We sought the biaxial strain in the (001) plane at which the volume per atom of InP (zinc blende) reaches 26.56 Å³, within 0.02 Å³, using GFN1-xTB calculations in tblite. Runs can be carried out only at -1, -0.5, 0, +0.5 and +1 %, with no intermediate settings.

We began at +1 %, which yields 26.86 Å³.

It is known that stretching a crystal usually gives it more volume. As the value reached so far is too high, the search moves to the side this points to, where +0.5 % gives 26.76 Å³.

A straight line through the last two runs reaches the target at about -0.50 %. The nearest available setting is -0.5 %, which gives 26.56 Å³.

This agrees with the target of 26.56 Å³ within the tolerance, and the search therefore ends here.